We are looking among 11 crystals that contain molybdenum for one with a maximum zone-centre phonon frequency without LO shift of 337.20 cm⁻¹, to within 10.00 cm⁻¹. Each candidate is calculated separately with SevenNet-0 in SevenNet.

Before starting, it helps to have the volume per atom of each candidate at hand. These values come from earlier calculations:

```json
[
  {"candidate": "TiTa2Nb2MoN6 (P-6)", "volume per atom (Å³)": 11.457},
  {"candidate": "YMoSi (P4/nmm)", "volume per atom (Å³)": 19.557},
  {"candidate": "TiMoSi2Ge2 (F222)", "volume per atom (Å³)": 14.959},
  {"candidate": "TaCo3Ru3Mo (P-4m2)", "volume per atom (Å³)": 13.440},
  {"candidate": "TiVMoN3 (P3m1)", "volume per atom (Å³)": 9.567},
  {"candidate": "NbMoN2 (P-6m2)", "volume per atom (Å³)": 10.766},
  {"candidate": "Mo2Si3Ge (Amm2)", "volume per atom (Å³)": 14.078},
  {"candidate": "TaMo3C4 (Pm-3m)", "volume per atom (Å³)": 10.703},
  {"candidate": "NbMo2N3 (P-6)", "volume per atom (Å³)": 11.210},
  {"candidate": "WMo7N8 (P2/m)", "volume per atom (Å³)": 10.217},
  {"candidate": "Zr3MoN4 (P-6m2)", "volume per atom (Å³)": 11.653}
]
```

Earlier results tell us that for crystals that contain molybdenum, the maximum zone-centre phonon frequency without LO shift is mostly lower when the volume per atom is larger. That guides the choice here. For WMo7N8, the first candidate, the maximum zone-centre phonon frequency without LO shift is 669.95 cm⁻¹. That is too high, so next we take a crystal with a larger volume per atom: TiMoSi2Ge2, whose volume per atom is 14.959 Å³. It gives 319.37 cm⁻¹. A straight line through the last two results puts the target at a volume per atom of about 14.718 Å³. Of the candidates left, Mo2Si3Ge comes nearest (14.078 Å³), and it gives 338.71 cm⁻¹. The result lies within the tolerance, so this crystal is the one we wanted.